We ask at which biaxial strain in the (001) plane the mean nearest-neighbour distance of ScN (rock salt) reaches 2.2067 Å, within 0.0040 Å, and answer this with CHGNet 0.3.0 calculations in the chgnet package. Runs are available at -3.6, -2.4, -1.2 and 0 % and at no other settings.

At -1.2 %, the starting point, the result is 2.2343 Å. The value so far is too high. Since stretching a crystal usually moves its atoms apart, the next run moved to -2.4 %, which gave 2.2071 Å. That result lies within the tolerance, and no further runs were needed. The search took two runs in total.